For ZnBeSe2 (R3m), the biaxial strain in the (0001) plane is sought that yields a band gap of 2.949 eV, with a tolerance of 0.003 eV. Answers are obtained from r2SCAN calculations carried out with VASP. The geometries used here were obtained from an earlier relaxation with PBEsol. In the present work, only the settings 0, +0.5, +1 and +1.5 % were accessible to calculation.

A first calculation is made at 0 %, giving 2.839 eV. A result that is too low at the outermost setting leaves only one direction open. The subsequent run therefore used +1 %, for which the value was 2.943 eV.

The result approached the target without attaining it, and the next setting, +1.5 %, lies further on. It returns 2.950 eV. This falls within the tolerance, and the search is accordingly concluded.